Which of 17 crystals of space group Imm2 has a minimum optical phonon frequency of 41.4 cm⁻¹, within a tolerance of 6.0 cm⁻¹? To answer this, the minimum optical phonon frequency is computed for each candidate in turn with PET-OMat-S in UPET.

For each candidate the bulk modulus is known from prior calculations, as set out below.

| candidate | bulk modulus (GPa) |
|---|---|
| Al3AsPN | 95 |
| AlCo2Cu2 | 154 |
| AlGa2Sb2As | 50 |
| MgCd2Se2S | 47 |
| CoNiIrSi6 | 169 |
| HfVN2 | 266 |
| Al2GaSbP2 | 66 |
| Ga2In3As2N3 | 88 |
| Hg5TeSe2S2 | 42 |
| TaNbMo2P4 | 197 |
| Al7As6P | 69 |
| TiTa2IrO8 | 223 |
| Si2Ge3Sn | 60 |
| Al2In3Sb3P2 | 49 |
| Fe2CoNi | 146 |
| CoNiCu | 180 |
| FeCoPd | 104 |

Among crystals of space group Imm2, previous calculations indicate that a higher bulk modulus generally accompanies a higher minimum optical phonon frequency. The search is directed accordingly.

Starting with CoNiCu, the calculated minimum optical phonon frequency amounts to 166.0 cm⁻¹.

The value lies above the target. The next candidate is therefore Hg5TeSe2S2, with a lower bulk modulus of 42 GPa, and its calculation yields 13.3 cm⁻¹.

According to a straight line through the two most recent results, the target corresponds to a bulk modulus of about 67 GPa. The candidate closest to this value is Al2GaSbP2, with 66 GPa, and it produces 69.3 cm⁻¹.

A straight line through the last two results places the target at a bulk modulus of about 54 GPa. Among the remaining candidates, AlGa2Sb2As comes nearest, with 50 GPa, and gives 56.8 cm⁻¹.

This result is too high, so a crystal with a lower bulk modulus is taken next: MgCd2Se2S, whose bulk modulus is 47 GPa. It gives 44.0 cm⁻¹.

The result matches the target of 41.4 cm⁻¹, so this crystal is the one sought, found after five runs.